Target volume per atom of IrWMoO9 (P4mm) reached through the pressure

At which pressure does the volume per atom of IrWMoO9 (P4mm) come to 12.81 Å³, within 0.03 Å³? This is determined with PBEsol in GPAW 26.7.0. Calculations are available for 0, 3, 6 and 12 GPa only.

The search is started at 0 GPa, which gives 13.41 Å³.

So far the value is too high. 6 GPa is tried next, since pressure lowers the volume per atom. It gives 13.08 Å³.

Linear estimation from the last two results gives about 10.9 GPa. At 12 GPa, the nearest setting available, 12.79 Å³ is obtained.

With this, the tolerance is satisfied. In total, three runs were made.